To find the strain along [001] under uniaxial stress at which the volume per atom of GaBi (zinc blende) comes to 30.437 Å³ within 0.010 Å³, we ran PBEsol+D3(BJ) calculations in GPAW. Only the settings -1.6, -0.8, 0, +0.8 and +1.6 % were available for the runs.

The search began at 0 %. The result was 30.495 Å³. Because stretching a crystal usually gives it more volume and the last result was too high, the next setting followed directly: -1.6 %. Its run gave 30.366 Å³. From a linear estimate through the last two runs, the target lay at about -0.72 %. We ran the nearest available setting, -0.8 %, and got 30.431 Å³. That result met the target of 30.437 Å³, and no further runs were made.